Searching among crystals that contain indium for a target band gap

This part of the report searches 11 crystals that contain indium for one with a band gap of 0.945 eV, within 0.050 eV, and the band gap of each candidate is calculated in turn with RPBE in GPAW. For the structures, I used geometries that had been relaxed earlier with PBEsol.

The following table gives the mean atomic mass of each candidate, which was known before the search.

```
candidate    structure  mean atomic mass (u)
CrIn2O6          P-31m                  42.0
Ga2InSb2As        P3m1                  95.5
GaIn2SbP2         P3m1                  80.5
AlGaIn2Sb4       P-42m                 101.7
In3AuAs2Se2      P-4m2                 106.2
GaIn2SbAs2        P3m1                  95.2
In2BSbAs2         Imm2                  85.3
AlInO3             R3c                  38.0
AlInAsN3          P2_1                  43.1
Ga2InBiO6        P-3m1                  55.9
InAuAsCl           R3m                 105.5
```

Among crystals that contain indium, previous results suggest that when the mean atomic mass is higher, the band gap is mostly smaller, so this relation was used to select candidates. The first candidate is AlInAsN3, whose band gap comes out as 1.315 eV. As this is too high, a crystal with a higher mean atomic mass was needed, so Ga2InBiO6 (mean atomic mass of 55.9 u) came next and gave 0.975 eV. This is close enough to the target of 0.945 eV, so this crystal is the one that was sought, found after two runs.